### Tuning the lattice parameter c of Re (hcp) by pressure

At what pressure does Re (hcp) have a lattice parameter c of 4.4489 Å, within 0.0020 Å? Calculations with r2SCAN in GPAW answer this. Calculations are available only at the following settings: 0, 2.5, 5 and 10 GPa.

The first run, at 0 GPa, gives 4.4594 Å. It is known that pressure usually shortens the lattice parameters. With the current value too high, the next run uses 5 GPa and yields 4.4406 Å. The last two runs, joined by a straight line, point to roughly 2.8 GPa. 2.5 GPa is the closest setting available and yields 4.4499 Å. After three runs, the setting 2.5 GPa meets the target of 4.4489 Å with a result of 4.4499 Å.